Among 10 crystals that contain lanthanum, we seek a band gap of 1.30 eV, within 0.10 eV. Each trial is one PBEsol calculation in Quantum ESPRESSO 7.5. Below, mean nearest-neighbour distance for each candidate, taken from earlier calculations.

```
candidate       structure  mean nearest-neighbour distance (Å)
La3Sc3Hg2C2         P-4m2                                2.528
LaPtSb       half-Heusler                                2.928
La2MgGeO6          P4/mmm                                2.033
LaHg            CsCl type                                3.323
La2MnCoSi2          P-4m2                                2.545
LaTiNO2        I2_12_12_1                                2.067
SrLa               P4/mmm                                3.754
La4HfTi3O14          R-3m                                2.060
CsLaTe2              R-3m                                3.357
La2InRuO6            I4/m                                2.112
```

Earlier results for crystals that contain lanthanum show mean nearest-neighbour distance and band gap mostly moving in opposite directions: a larger mean nearest-neighbour distance, a smaller band gap. The next candidate is chosen accordingly.

1. Candidate 1 is La2InRuO6, which gives 0.00 eV.
2. This is too low, so a crystal with a smaller mean nearest-neighbour distance comes next: La2MgGeO6, with a mean nearest-neighbour distance of 2.033 Å. It gives 2.97 eV.
3. The result is above the target, so we move to a larger mean nearest-neighbour distance and take LaTiNO2, at 2.067 Å. Result: 1.29 eV.

This is the crystal sought, found after three runs.